# Screening crystals that contain antimony for a chosen band gap

The question here is which of 13 crystals that contain antimony has a band gap of 0.68 eV, within 0.05 eV. We calculate the band gap one candidate at a time with TASK in VASP. These calculations use structures that were relaxed with a different method, r2SCAN. The mean atomic mass is known for each crystal on the list:

| candidate | mean atomic mass (u) |
|---|---|
| NaLi2Lu3Rh3Sb3 (Imm2) | 102.98 |
| SrCaSb (I4/mmm) | 83.15 |
| Al3SbAs2 (I-4m2) | 58.76 |
| Ga4Sb3P (P-43m) | 84.39 |
| MgCdPb2Sb4 (I-4) | 129.77 |
| CdSnSb2 (Pmn2_1) | 118.66 |
| AlIn5Sb3As3 (P3m1) | 99.26 |
| AlGa3Sb2As2 (Cmm2) | 78.69 |
| InSb (zinc blende) | 118.29 |
| Na2LiLu3Rh3Sb3 (Imm2) | 104.32 |
| TaSiSb (P4/nmm) | 110.27 |
| ZnSiSbAs (I2_12_12_1) | 72.54 |
| CdSnSb2 (Amm2) | 118.66 |

For crystals that contain antimony, earlier results suggest that a higher mean atomic mass mostly goes with a smaller band gap. That tells us which candidate to try.

First up is CdSnSb2 (Pmn2_1), with a band gap of 0.00 eV. As the result falls short of the target, AlIn5Sb3As3, with a lower mean atomic mass of 99.26 u, is calculated next and gives 0.00 eV. With the value below the target, AlGa3Sb2As2 is tried next for its lower mean atomic mass of 78.69 u. The result is 0.88 eV. From the last two results, a straight line says we need a mean atomic mass of roughly 83.36 u. Among the remaining crystals, SrCaSb is nearest with 83.15 u. Its result is 0.78 eV. A straight line through the last two results puts the target at a mean atomic mass of about 87.61 u. Of the crystals left, Ga4Sb3P comes closest with 84.39 u, and it gives 0.65 eV. That matches the target of 0.68 eV, and we can stop after five runs.